### Screening of crystals that contain selenium by elastic constant C12

Among 8 crystals that contain selenium, the one with an elastic constant C12 of 31.1 GPa, within 0.5 GPa, was sought. The elastic constant C12 was calculated for one candidate at a time with revPBE+D3(BJ) in SIESTA.

Earlier calculations have provided the formation energy for each candidate. These values are given below.

```
candidate   structure  formation energy (eV/atom)
SrMgTeSe          R3m                     −1.5424
CaMgTeSe          R3m                     −1.5302
Mg3Se2S         I-4m2                     −1.3207
Cd3Se2S         I-4m2                     −0.5638
Ga2SeS          P-3m1                     −0.6799
ZnCd2Te2Se       P3m1                     −0.2620
Zn3Se2S         I-4m2                     −0.6034
In2SeS          P-3m1                     −0.5748
```

For crystals that contain selenium, earlier results indicate that the elastic constant C12 is mostly higher where the formation energy is higher. This was taken into account when the candidates were chosen.

A value of 30.0 GPa was obtained for the first candidate, SrMgTeSe. Too low a result led to the choice of a crystal with a higher formation energy, namely CaMgTeSe (−1.5302 eV/atom), which yielded 31.0 GPa. This crystal was therefore identified as the one sought, after two runs.